# Finding a target elastic constant C44 among crystals that contain nitrogen

Which of 11 crystals that contain nitrogen has an elastic constant C44 of 78.97 GPa, within 7.00 GPa? To find out, the elastic constant C44 is calculated with PET-OMAD-S in UPET 0.3.1 for one candidate at a time. For each candidate, the volume per atom is already known from earlier calculations, and we list it below.

| candidate | volume per atom (Å³) |
|---|---|
| Al6PN5 (P3m1) | 11.72 |
| Y2Sc2InN5 (R3m) | 12.66 |
| TiTaCN (P3m1) | 10.54 |
| Ge3N4 (P6_3/m) | 12.37 |
| AlB3N4 (P-43m) | 6.97 |
| Sc4InN5 (I4/m) | 11.42 |
| AlGa2In3N6 (P3m1) | 13.27 |
| TiRuCN (R3m) | 9.79 |
| WMo3N4 (P-6m2) | 9.88 |
| ZrHfTiN3 (P-6m2) | 10.81 |
| ScTiCN (R3m) | 10.55 |

For crystals that contain nitrogen, earlier results indicate that the elastic constant C44 is mostly lower where the volume per atom is larger. The choice of candidates follows this trend.

The first candidate is TiTaCN. Its elastic constant C44 is 141.44 GPa. Too high. Following the rule of thumb, we move to a larger volume per atom and calculate Al6PN5 (11.72 Å³), which gives 82.65 GPa. The result agrees with the target within the tolerance, so the search ends with this crystal.